A search over crystals that contain zinc for a given effective hole mass

The question here is which of 15 crystals that contain zinc has an effective hole mass of 0.37 mₑ, within 0.05 mₑ. The effective hole mass is calculated with PBEsol in VASP, one candidate at a time. We already have the band gap of each candidate from earlier calculations. I have listed them here:

| candidate | band gap (eV) |
|---|---|
| Zn2GaAgS4 (Ama2) | 0.360 |
| MgZn3C4N8 (R-3m) | 1.901 |
| Mg6ZnO7 (R-3m) | 3.469 |
| SrZn2P2 (P-3m1) | 0.701 |
| Mg6ZnS7 (R-3m) | 1.833 |
| MgZn5O6 (P3m1) | 0.932 |
| RbZnH2I3O (Cc) | 2.813 |
| Zn2SnS3 (P3m1) | 0.385 |
| MgZn2Ga2O6 (R3m) | 1.196 |
| Sc4ZnCdO8 (F-43m) | 2.983 |
| Zn6Te2Se3S (P3m1) | 0.371 |
| Li2Zn3Te4 (P-43m) | 1.375 |
| LiZnPTe2Se2 (C2) | 0.826 |
| Zn2Al2O5 (P6_3/mmc) | 2.047 |
| TiZn2SiO6 (R3) | 2.627 |

The choice was guided by earlier results for crystals that contain zinc, where those with a larger band gap mostly had a larger effective hole mass.

The first candidate was LiZnPTe2Se2, with an effective hole mass of 0.57 mₑ.

Too high, so the search moved to a smaller band gap. The next candidate, Zn2SnS3 with 0.385 eV, gave 0.51 mₑ.

The value is too high, so the next choice was Zn2GaAgS4, whose band gap is smaller at 0.360 eV. It came out at 0.34 mₑ.

That matches the target of 0.37 mₑ within the tolerance, so this is the crystal I was looking for. It took three runs to find it.